## Locating a crystal with a set band gap among crystals of space group C222_1

Which of 15 crystals of space group C222_1 has a band gap of 3.31 eV, within 0.20 eV? The band gap is calculated with PBEsol in VASP, one candidate at a time. The table gives the mean nearest-neighbour distance of every candidate from earlier calculations.

| candidate | mean nearest-neighbour distance (Å) |
|---|---|
| Al3AsP2 | 2.3848 |
| SiSe2 | 2.2919 |
| TlFeNiTeS | 2.4694 |
| AlPO4 | 1.5677 |
| Li2BeSiO4 | 1.7096 |
| Ba2Si3Ge | 2.6840 |
| LaN3O9 | 1.3934 |
| SnSe2 | 2.5518 |
| SnSiO4 | 1.6876 |
| AlGaInP3 | 2.3963 |
| GeSnF4 | 2.0146 |
| CsCuBr3 | 2.6429 |
| Al3SbAs2 | 2.4987 |
| Fe3CoB4 | 1.9489 |
| LaAs3O9 | 1.7421 |

Within crystals of space group C222_1, earlier results show mean nearest-neighbour distance and band gap mostly moving in opposite directions, a larger mean nearest-neighbour distance with a smaller band gap. This guides the search.

AlGaInP3 is calculated first and gives 1.45 eV.

The value falls short of the target, so the next candidate has a smaller mean nearest-neighbour distance. GeSnF4, at 2.0146 Å, gives 3.44 eV.

The result is within the tolerance. This crystal is the one sought, found after two runs.